Screening of crystals of space group R3m for a set band gap

Here, 14 crystals of space group R3m are candidates, and the task is to find one whose band gap is 2.117 eV, within 0.100 eV. Band gap is calculated for each in turn with mBJ in VASP 6.6.1. Relaxation of the structures had been done with PBEsol in advance. Known values of mean atomic mass for all candidates are as follows.

```
candidate    mean atomic mass (u)
Al4GaAs5                     55.2
ScBN2                        20.9
Mg2Zn3S5                     40.5
Mg4Zn4Se3S5                  47.2
LiInH2F2                     27.0
Ba2SrTiMoO8                  48.8
MgCdSeS                      61.9
HgCdSe2                     117.7
Sr3TiMoO8                    41.1
ScGaN2                       35.7
Sc2ZnO4                      31.3
SrAlInO4                     41.9
NaHO                         13.3
ScAlN2                       25.0
```

Earlier results for crystals of space group R3m show that those with a higher mean atomic mass mostly have a smaller band gap, and this guides the choice.

First, HgCdSe2 is calculated, giving 0.784 eV. Too low. Next comes MgCdSeS, whose mean atomic mass is lower at 61.9 u, and it gives 1.906 eV. Using a straight line through the last two results, the target mean atomic mass is about 51.4 u. Among the remaining candidates Ba2SrTiMoO8 is closest, at 48.8 u, and yields 3.356 eV. From a linear estimate through the last two results, the target lies near a mean atomic mass of 60.0 u. The closest remaining candidate is Al4GaAs5, at 55.2 u, giving 2.074 eV. That value lies within the tolerance, and the search among crystals ends here after four runs.